**Search among crystals of space group Cm by band gap**

Which of 15 crystals of space group Cm has a band gap of 1.929 eV, within 0.100 eV, is determined by calculating the band gap for one candidate at a time with GLLB-SC in GPAW 26.7.0. The crystal structures had been relaxed beforehand with rev-vdW-DF2. Values of mean atomic mass, already known, are tabulated for the candidates below.

\begin{tabular}{lr}
\hline
candidate & mean atomic mass (u) \\
\hline
CdGeSn2O4 & 60.81 \\
Ge8Se7S & 72.87 \\
IClF6 & 34.54 \\
Ge2BiSb3S8 & 69.71 \\
Mo2Te3S & 101.13 \\
Ge4TeSeS2 & 70.15 \\
AlB2N3 & 15.10 \\
Al2B3PN4 & 17.34 \\
Ge4TeSe2S & 76.02 \\
BiSbSe2S & 104.15 \\
Mg3GeO4 & 26.19 \\
Ge2BiSb3Te8 & 124.31 \\
Mo2SeS3 & 61.18 \\
Ge2BiSb3Se8 & 96.52 \\
Ge8TeSe3S4 & 67.11 \\
\hline
\end{tabular}

Earlier results for crystals of space group Cm show that those with a higher mean atomic mass mostly have a smaller band gap. For crystals of space group Cm, this is used to guide the choice.

A value of 0.490 eV is calculated for the first candidate, Ge2BiSb3Se8.

With the result too low, Mo2SeS3 is calculated next, as its mean atomic mass of 61.18 u is lower. The value obtained is 1.304 eV.

From a straight line through the two most recent points, a mean atomic mass of about 34.05 u is expected to meet the target. Among those left, IClF6 (34.54 u) is nearest, and its result is 2.552 eV.

By linear estimate, the target corresponds to a mean atomic mass of about 47.84 u. The next candidate is therefore CdGeSn2O4, whose mean atomic mass is 60.81 u. It gives 1.895 eV.

This crystal is therefore the one sought, and the search ends after four runs.